## Which biaxial strain in the (001) plane gives Ca2CuCl2O2 (I4/mmm) the wanted density

At what biaxial strain in the (001) plane does the density of Ca2CuCl2O2 (I4/mmm) reach 3.74 g/cm³, within 0.01 g/cm³? Calculations with PBEsol in VASP 6.6.1 answer this. The settings that can be computed are -2.4, -1.2, 0, +1.2 and +2.4 %.

First run: 3.78 g/cm³ at -2.4 %.
So far the result is too high. Since stretching a crystal usually lowers its density, the search moves to 0 %. The value there is 3.75 g/cm³.
The search ends here, after two runs. The result is within the tolerance.